Target: a change in volume per atom of -2.1 %, within 0.1 %. The candidates are 15 chlorine-doped crystals that contain selenium. We run r2SCAN+D3(BJ) calculations in VASP, one crystal after another. We already have distances to the site's neighbours for all candidates from earlier calculations. They are listed below.

\begin{tabular}{lrrr}
\hline
candidate & crystal structure & defect & mean distance to neighbours (Å) \\
\hline
W2Te2SeS & P3m1 & Cl-doped, cell of 24 atoms & 2.56 \\
HgSe & P3\_221 & Cl-doped, cell of 24 atoms & 2.69 \\
HfSnSe3S & P3m1 & Cl-doped, cell of 24 atoms & 2.78 \\
NbMoSe2S2 & P-6m2 & Cl-doped, cell of 24 atoms & 2.57 \\
NbMoSe3S & P3m1 & Cl-doped, cell of 36 atoms & 2.55 \\
NbSe2 & P-6m2 & Cl-doped, cell of 36 atoms & 2.56 \\
Mo2TeSeS2 & P3m1 & Cl-doped, cell of 24 atoms & 2.53 \\
BiSbTe2Se & R3m & Cl-doped, cell of 30 atoms & 3.01 \\
NbW2MoSe8 & Pmm2 & Cl-doped, cell of 24 atoms & 2.49 \\
Mo4TeSe5S2 & P3m1 & Cl-doped, cell of 36 atoms & 2.53 \\
TaWSe4 & P-3m1 & Cl-doped, cell of 36 atoms & 2.53 \\
Ga2TeSe & P-6m2 & Cl-doped, cell of 32 atoms & 2.57 \\
TaWSe2S2 & P3m1 & Cl-doped, cell of 24 atoms & 2.51 \\
Hf3SeS5 & P3m1 & Cl-doped, cell of 36 atoms & 2.65 \\
TaSnSe2S2 & Pm & Cl-doped, cell of 24 atoms & 2.76 \\
\hline
\end{tabular}

Earlier results for chlorine-doped crystals that contain selenium show a trend. Those with a larger distance to the site's neighbours mostly have a larger change in volume per atom. We use this to guide the choice.

For Cl-doped Hf3SeS5, the first candidate, we get -0.3 %. Above target. The next choice is Cl-doped TaWSe2S2, with a smaller distance to the site's neighbours of 2.51 Å. Its result is -1.3 %. Since the value is too high, we look for a smaller distance to the site's neighbours. Cl-doped NbW2MoSe8 has 2.49 Å. It gives -2.1 %. The result is close enough to the target. So this crystal is the one we wanted.